**Searching crystals that contain molybdenum for a chosen maximum zone-centre phonon frequency without LO shift**

Among 11 crystals that contain molybdenum, which one has a maximum zone-centre phonon frequency without LO shift of 270.8 cm⁻¹ (within 20.0 cm⁻¹)? We compute candidates singly with PET-OMAD-S in UPET 0.3.1.

Earlier calculations give the volume per atom of each candidate, as the following table lists.

```
candidate         volume per atom (Å³)
TaReMoP3 (P-6)                   14.38
Mo6SbTe8 (R-3)                   24.19
WMoSi2C4 (P3m1)                  11.46
MoB2 (P6/mmm)                     8.63
WMoGe2 (P2_1)                    15.15
MoTeS (F-43m)                    21.81
TiCu6Mo (Pmm2)                   12.42
Ti3MoN4 (P-6m2)                   9.48
WMo (Cmmm)                       15.53
Ru2Mo2CN3 (P3m1)                 10.13
HfMoC2 (P-3m1)                   11.51
```

Earlier results on crystals that contain molybdenum guide the search. In that group, crystals whose volume per atom is larger mostly have a lower maximum zone-centre phonon frequency without LO shift. First we compute MoTeS and find a maximum zone-centre phonon frequency without LO shift of 424.3 cm⁻¹. That is too high, so we take a crystal with a larger volume per atom: Mo6SbTe8, with 24.19 Å³. It gives 269.9 cm⁻¹. The answer is Mo6SbTe8: its value of 269.9 cm⁻¹ meets the target of 270.8 cm⁻¹ after two runs.